Search over strain along [001] under uniaxial stress for a target density in ScGeSbTe2Se2 (I-4m2)

The aim is to find the strain along [001] under uniaxial stress that brings the density of ScGeSbTe2Se2 (I-4m2) to 5.416 g/cm³, within 0.010 g/cm³. We answer this with SevenNet-0 in SevenNet 0.13.0. The available settings are limited to -2.4, -1.2, 0, +1.2 and +2.4 %.

The search begins at +2.4 %, which gives 5.293 g/cm³. We know that stretching a crystal usually lowers its density. As the present value is too low, the search continues with +1.2 % and obtains 5.341 g/cm³. A linear estimate from the last two runs places the target near -0.7 %. We run the closest available setting, -1.2 %, and obtain 5.443 g/cm³. Since the results at -1.2 % and +1.2 % bracket the target, we calculate at 0 % in between and obtain 5.391 g/cm³. No setting meets the tolerance. The target of 5.416 g/cm³ lies between the results for -1.2 % and 0 %, which are neighbouring settings, but neither result falls within the tolerance. The closer of the two is 0 %, with 5.391 g/cm³. A linear interpolation between the two results reaches the target at about -0.6 %.